We're searching for the pressure that gives MgSiN2 (I-42d) a mean nearest-neighbour distance of 1.834 Å, plus or minus 0.001 Å, by running PBE in VASP 6.6.1 at several settings. We can only run the calculation at a fixed set of settings, namely 0, 2.5, 5 and 7.5 GPa.

The first run, at 0 GPa, gives 1.849 Å.
The current value is too high. It is known that pressure usually brings the atoms closer together. Following that, the next setting is 5 GPa, with a result of 1.834 Å.
That meets the target of 1.834 Å within the tolerance. The search took two runs in total.